Using PBE in CP2K, we search for the biaxial strain in the (0001) plane that gives HfTaSiC (R3m) a density of states near the Fermi level of 0.69 states/eV per atom, within 0.01 states/eV per atom. At settings other than -1.2, 0, +1.2 and +2.4 %, no runs could be done.

At 0 %, the first calculation gives 0.60 states/eV per atom. This is too low, and one run does not show which way to go, so a second run is made at +2.4 %. It gives 0.74 states/eV per atom.

A linear estimate based on the last two runs points to about +1.5 %. We therefore run at +1.2 %, the closest available setting, and obtain 0.69 states/eV per atom. The result lies close enough to 0.69 states/eV per atom to count as a match, and the search stopped here.